Runs with PET-MAD-S 1.6 in UPET 0.3.1 are used to find the biaxial strain in its plane at which HfSeS (single layer) reaches a mean nearest-neighbour distance of 2.594 Å. A deviation of up to 0.001 Å is accepted. Calculations are available only at 0, +0.75, +1.5 and +2.25 %.

The first run is at +1.5 %. It gives 2.600 Å. A result that is too high calls for a change of setting. The change is chosen because stretching a crystal usually moves its atoms apart. 0 % is taken next. It yields 2.588 Å. The last two runs define a straight line. It meets the target at about +0.75 %. The next run is at +0.75 %, the nearest available setting, and gives 2.594 Å. The tolerance is met. The search took three runs in total.

All runs are collected in the following table. They appear in the order in which they were carried out.

| strain (%) | mean nearest-neighbour distance (Å) |
|---|---|
| 1.5 | 2.600 |
| 0 | 2.588 |
| 0.75 | 2.594 |